Finding the biaxial strain in the (0001) plane that gives ScInN2 (P3m1) the minimum optical phonon frequency we want

We want the biaxial strain in the (0001) plane at which the minimum optical phonon frequency of ScInN2 (P3m1) reaches 125.7 cm⁻¹, within 0.8 cm⁻¹, and we find it with PBEsol calculations in Quantum ESPRESSO 7.5. The runs are limited to -1.5, -0.75, 0, +0.75 and +1.5 %, and nothing in between.

The first run, at 0 %, gives 121.8 cm⁻¹.

That is too low, and one run doesn't tell us which way to go, so we try +0.75 % next, which gives 125.7 cm⁻¹. That falls inside the tolerance around the target, and we are done after two runs.